## Searching crystals of space group I4/mmm for a target longitudinal speed of sound

The task is to find, among 9 crystals of space group I4/mmm, a crystal with a longitudinal speed of sound of 4.483 km/s, to within 0.090 km/s. Each candidate is calculated separately with PBEsol in the unnamed code. Previous calculations provide the volume per atom of each candidate. The table lists them.

| candidate | volume per atom (Å³) |
|---|---|
| Ti3VC4 | 9.57 |
| Ta2Mo3 | 16.12 |
| TiIr3 | 14.15 |
| Pb8Te4Se3S | 30.73 |
| Ca2Sb | 30.49 |
| LaScP | 22.57 |
| YPd2Si2 | 16.62 |
| Al | 16.21 |
| W3Ge4 | 14.96 |

For crystals of space group I4/mmm, earlier results link a larger volume per atom to a lower longitudinal speed of sound in most cases. The choice of candidates follows this rule.

1. For W3Ge4, the first candidate, the calculation gives 5.546 km/s.
2. This is too high, so the next candidate has a larger volume per atom: YPd2Si2, with 16.62 Å³. It gives 5.583 km/s.
3. With YPd2Si2 the result got worse, contrary to the rule of thumb. This shows that the volume per atom is only a rough guide. We continue. Since the value is above the target, the next choice is LaScP, whose volume per atom is larger at 22.57 Å³. The result is 4.658 km/s.
4. The result exceeds the target. We pick a crystal with a larger volume per atom, Ca2Sb at 30.49 Å³, and obtain 4.476 km/s.

The search ends with this crystal, which meets the target after four runs.